# Tuning the density of MnS2 (Pnnm) by varying the biaxial strain in the (001) plane

At which biaxial strain in the (001) plane does the density of MnS2 (Pnnm) come to 4.42 g/cm³, within 0.02 g/cm³? We answered this with PBE calculations in Quantum ESPRESSO 7.5. Only 0, +1.5, +3 and +4.5 % are available as settings for the runs.

A first calculation at 0 % yields 4.64 g/cm³.
It is known that stretching a crystal usually lowers its density. The result so far was too high, so the next setting was +1.5 %. This gave 4.53 g/cm³.
From a straight line through the last two results, the target lies at about +3.0 %. At +3 %, the closest setting, the value is 4.42 g/cm³.
The search stops here, since the result matches 4.42 g/cm³ within the tolerance.